This page tracks a search: what biaxial strain in the (0001) plane brings the minimum direct gap of MgWN2 (P6_3/mmc) to 1.621 eV, to within 0.009 eV? The calculations use PBEsol in Quantum ESPRESSO. Only -1, 0, +1 and +2 % are available as settings for the runs.

Our first run uses 0 % and returns 1.718 eV.

Since the value is too high and one point gives no direction, we add a run at +2 %, which yields 1.615 eV.

We reach the target with +2 %, which gives 1.615 eV.

Exactly 1.621 eV would come at about +1.88 %, by interpolation between the runs.